# Selection among crystals that contain tin by formation energy

Which of 15 crystals that contain tin has a formation energy of -1.1528 eV/atom, within 0.0600 eV/atom? The formation energy is calculated with PET-MAD-S 1.6 in UPET, one candidate at a time. For each candidate, the table lists the mean nearest-neighbour distance obtained in earlier calculations.

| candidate | mean nearest-neighbour distance (Å) |
|---|---|
| ZnSn2Te3 (P-3m1) | 3.040 |
| CsSnIBr2 (Amm2) | 3.174 |
| CdSnTeSe (P3m1) | 2.789 |
| CuPtSn2 (P-3m1) | 2.674 |
| Sn2Te2SeS (Pm) | 2.760 |
| CdSnS2 (P4/mmm) | 2.816 |
| Cs2Sn2Br3Cl3 (Amm2) | 2.936 |
| Si12GeSn (R3m) | 2.372 |
| Cu2HgSnS4 (I-42m) | 2.358 |
| Sn8Se5S3 (C2/m) | 2.952 |
| Cu3AuSn4 (C2/m) | 2.600 |
| Sn4Se5S3 (Cm) | 2.644 |
| SiSn3 (P-4m2) | 2.690 |
| ZnSn2Pb2Te5 (P4mm) | 3.005 |
| Ge7SnPb4 (P3m1) | 2.632 |

For crystals that contain tin, earlier results suggest that a larger mean nearest-neighbour distance usually comes with a lower formation energy, so the choice follows that trend.

We start with Sn2Te2SeS, which gives -0.2414 eV/atom. This is too high, so a crystal with a larger mean nearest-neighbour distance is taken next: CsSnIBr2, with 3.174 Å. It gives -1.3841 eV/atom. From a linear estimate, the target corresponds to a mean nearest-neighbour distance of roughly 3.090 Å. We therefore calculate ZnSn2Te3, whose mean nearest-neighbour distance of 3.040 Å is nearest to this, and obtain -0.2550 eV/atom. The search ends here without a result. According to the results so far and the rule that guided the search, the mean nearest-neighbour distance of the wanted crystal should lie in the interval from 3.040 Å to 3.174 Å. No untried candidate has a mean nearest-neighbour distance in that interval. The closest value, -1.3841 eV/atom, belongs to CsSnIBr2.